**Finding the pressure at which Zr3PbO4F6 (Fm-3m) reaches a chosen volume per atom**

The aim here is a volume per atom of 10.672 Å³ for Zr3PbO4F6 (Fm-3m), accurate to 0.040 Å³, and the setting to vary is the pressure. All runs use PET-OMAD-S in UPET. The calculations are limited to a fixed set of settings, namely 0, 4, 8, 12 and 16 GPa, and no values in between are available.

The first run, at 0 GPa, gives 11.550 Å³. The value so far is too high. Since pressure lowers the volume per atom, the next setting should lie on the side this indicates, and so we take 8 GPa, which gives 11.052 Å³. The step helped but fell short, so we push on to 16 GPa, which yields 10.653 Å³. That lies within the tolerance of the target, so the search ends here. Between the runs, by interpolation, precisely 10.672 Å³ corresponds to about 15.62 GPa.